This section searches 10 crystals that contain tungsten for a Fermi velocity of 4.45 ×10⁵ m/s within 0.10 ×10⁵ m/s, calculating one candidate after another with PW91 in ABINIT 10.8.3. Structures: relaxed with PBE prior to these calculations.

The following table gives the known mean atomic mass of all candidates.

| candidate | structure | mean atomic mass (u) |
|---|---|---|
| WMo2 | Fmmm | 125.2 |
| VW | R-3m | 117.4 |
| VW | Cmmm | 117.4 |
| TiW | P4/mmm | 115.9 |
| VW | CsCl type | 117.4 |
| WMo | Cmmm | 139.9 |
| TiWCN | R3m | 64.4 |
| TaW | Cmmm | 182.4 |
| TiW | CsCl type | 115.9 |
| TiW | Cmmm | 115.9 |

Earlier results for crystals that contain tungsten show that those with a higher mean atomic mass mostly have a higher Fermi velocity. This guides the choice of the next candidate. Starting with TiW (P4/mmm), the calculated Fermi velocity is 3.91 ×10⁵ m/s. The result falls short of the target. The next candidate has a higher mean atomic mass: WMo2 (125.2 u), giving 7.56 ×10⁵ m/s. Since the value lies above the target, VW (R-3m) is chosen for its lower mean atomic mass of 117.4 u. It yields 4.50 ×10⁵ m/s. This crystal is the one sought, and the search ends after three runs.